Which of the crystals that contain aluminium has the effective electron mass we want

Which of 11 crystals that contain aluminium has an effective electron mass of 0.15 mₑ, within 0.02 mₑ? To find out, we run PBEsol calculations in VASP, one candidate per run. Here is the minimum direct gap for every candidate, taken from earlier calculations:

| candidate | minimum direct gap (eV) |
|---|---|
| La3YAl4O12 (Im-3m) | 3.322 |
| AlGa3As3P (Amm2) | 0.868 |
| Al3Ga3InSb7 (Cm) | 0.456 |
| Be2AlCuS4 (I-42m) | 2.335 |
| LiAlS2 (P6_3/mmc) | 2.304 |
| ZrAl2PbO6 (R32) | 2.786 |
| AlIn3O6 (Pm) | 0.763 |
| Al2S3 (R-3c) | 2.690 |
| YAl2InN4 (Cm) | 1.932 |
| ScAlGaInAs4 (Pm) | 0.584 |
| Li2AlInTe4 (I-4) | 1.855 |

We can lean on earlier results here. For crystals that contain aluminium, a larger minimum direct gap mostly comes with a larger effective electron mass. First up is ScAlGaInAs4, at 0.08 mₑ. This undershoots. The search turns to AlIn3O6, whose minimum direct gap is larger at 0.763 eV. The result is 0.16 mₑ. So this is the crystal we were looking for.